At what thickness of a film with (100) faces does the band gap of CuBiS2 (Pnma) come to 0.717 eV, within 0.020 eV? To answer this, we ran calculations with PBEsol in the unnamed plane-wave code at a sequence of settings. Our runs are restricted to 6.2, 9.2, 12.3 and 15.4 Å, which means any answer must come from among these points.

A first run at 15.4 Å yielded 0.278 eV. Since the first result was too low and had come from a setting at the edge of the range, every remaining candidate lay on a single side of it. The search moved to 9.2 Å, and this run gave 0.361 eV.

That step was in the right direction but fell short, and going on to 6.2 Å gave 0.712 eV. That is close enough to the target of 0.717 eV, and no further runs were needed.